Search for a target longitudinal speed of sound among crystals of space group P4/mmm that contain ruthenium

Which of 13 crystals of space group P4/mmm that contain ruthenium has a longitudinal speed of sound of 5.706 km/s, to within 0.080 km/s? The longitudinal speed of sound is obtained candidate by candidate from PET-OMAD-S calculations in UPET 0.3.1. Already known for all candidates is the mean atomic mass, shown in the table below.

| candidate | mean atomic mass (u) |
|---|---|
| Ti2BeRu | 51.5 |
| ScZrRu2 | 84.6 |
| IrRu | 146.6 |
| ScHfRu2 | 106.4 |
| Ti2NbRu3 | 82.0 |
| Co2RuSi3 | 50.5 |
| TiNbRu6 | 93.4 |
| TiNbAl2Ru4 | 74.9 |
| PdRu | 103.7 |
| NiRu | 79.9 |
| Ta2NbRu3 | 126.3 |
| AlGaRu2 | 74.7 |
| TiRu2Si | 69.5 |

Earlier calculations on crystals of space group P4/mmm that contain ruthenium indicate that mean atomic mass and longitudinal speed of sound mostly move in opposite directions: a higher mean atomic mass usually accompanies a lower longitudinal speed of sound. The candidates are chosen accordingly.

TiNbRu6 is taken first and gives 6.050 km/s.

The value lies above the target. The search therefore moves to ScHfRu2, with a higher mean atomic mass of 106.4 u, and obtains 4.894 km/s.

Joining the two latest results by a straight line gives a mean atomic mass of roughly 97.3 u for the target. Among those left, PdRu (103.7 u) is nearest, and its result is 5.905 km/s.

The search ended without a match. The results so far and the rule that guided the search place the wanted crystal at a mean atomic mass between 103.7 u and 106.4 u, but none of the untried candidates lies in that range. The closest result was that of PdRu, at 5.905 km/s.